Our question is simple to state: what share of Pb replaced by Sn brings the formation energy of LaPb3 (Cu3Au type) to −0.533 eV/atom, to within 0.005 eV/atom? Calculations with PBE in GPAW will tell us. Runs are available at 0, 33.3, 66.7 and 100 % and at no other settings.

The first run, at 100 %, gives −0.571 eV/atom. The value from the first run, made at the end of the range, is too low. The remaining settings all lie on one side, so 33.3 % comes next. It yields −0.500 eV/atom. The straight line through our last two points crosses the target near 64 %. Running at 66.7 %, the closest setting, gives −0.532 eV/atom. This result is close enough to the target, so the search stops after three runs.